Out of 16 crystals of space group Amm2, we wanted the one whose maximum zone-centre phonon frequency without LO shift is 688.4 cm⁻¹, give or take 20.0 cm⁻¹. Each candidate was calculated in turn with PET-OMat-S, using UPET 0.3.1. Earlier calculations give the mean nearest-neighbour distance for every candidate, listed here:

| candidate | mean nearest-neighbour distance (Å) |
|---|---|
| Zr3Ta2CN4 | 2.27 |
| Co5Pd | 2.47 |
| PdPt5SiGe2 | 2.50 |
| Al3NiCuRh | 2.53 |
| In7Au4Bi | 2.88 |
| YVPb2O6 | 2.01 |
| ZrHf3CN | 2.26 |
| Zr2Ru3MoSi3 | 2.54 |
| Al3NiCuPt | 2.55 |
| TaNb2WP4 | 2.51 |
| Hf2NiCu | 2.65 |
| Li12Ga4SO11 | 1.93 |
| Ti2Co3Mo3 | 2.54 |
| MgZn2CdO4 | 2.02 |
| CuAg3Au2Sn2 | 2.87 |
| Ca2AuGe | 3.01 |

For crystals of space group Amm2, earlier results suggest a trend: the mean nearest-neighbour distance and the maximum zone-centre phonon frequency without LO shift tend to move in opposite directions, so those with a larger mean nearest-neighbour distance mostly have a lower maximum zone-centre phonon frequency without LO shift. This guides which one to pick.

The first candidate is Ca2AuGe, and its maximum zone-centre phonon frequency without LO shift comes out at 200.3 cm⁻¹. The result is below the target. I therefore moved to a crystal with a smaller mean nearest-neighbour distance, namely ZrHf3CN (2.26 Å), which gives 575.4 cm⁻¹. The last two results, joined by a straight line, reach the target at a mean nearest-neighbour distance near 2.03 Å. MgZn2CdO4 is the nearest remaining candidate, at 2.02 Å, and comes out at 556.2 cm⁻¹. The rule of thumb did not hold for MgZn2CdO4, whose value moved away from the target. The mean nearest-neighbour distance is only part of the picture, and the search goes on. Since the value falls short, the next candidate is Li12Ga4SO11, whose mean nearest-neighbour distance of 1.93 Å is smaller. The result is 675.0 cm⁻¹. This is close enough to the target of 688.4 cm⁻¹, so the search ends here, after four runs.